We ask at which biaxial strain in the (001) plane the band gap of SnSiO4 (Pmn2_1) reaches 1.83 eV within 0.01 eV, and answer this with PBE calculations in VASP. We compute this quantity only at -1, -0.5, 0, +0.5 and +1 %.

We start at 0 % and obtain 1.71 eV. This lies below the target, and one point cannot show how the value changes, so a second run follows at +1 %. It gives 1.59 eV. From a linear estimate, the target lies at about −1.00 %. The nearest setting we can use is −1 %, and it yields 1.82 eV. The result meets the tolerance, and no further runs are needed.